### A wanted volume per atom for Ba2Ca2Cu3HgO8 (P4/mmm) by adjusting the strain along [100] under uniaxial stress

The question is which strain along [100] under uniaxial stress gives Ba2Ca2Cu3HgO8 (P4/mmm) a volume per atom of 15.521 Å³, with a tolerance of 0.008 Å³. MACE-MPA-0 calculations in MACE settle it. The available settings are 0, +0.8, +1.6 and +2.4 %. No other setting can be run.

The search begins at 0 %, with a result of 15.464 Å³. It is known that stretching a crystal usually gives it more volume. Because the current value is too low, the next run used +1.6 % and obtained 15.574 Å³. A straight line through the last two runs reaches the target at about +0.83 %. The nearest available setting, +0.8 %, gives 15.519 Å³. Since the result is within the tolerance, the search ends.